Find, with r2SCAN in VASP, the thickness of a film with (001) faces that gives LiGaO2 (I4_1/amd) a band gap of 1.92 eV within 0.03 eV. Before these calculations, the structures were relaxed using PBEsol. The search is restricted to the settings 4.3, 6.4, 8.5 and 10.7 Å.

Start at 4.3 Å, which gives 1.50 eV.

With the extreme setting the value is too low, which leaves settings on one side only. 6.4 Å comes next and gives 1.90 eV. The result is close enough to 1.92 eV, so the search is complete after two runs.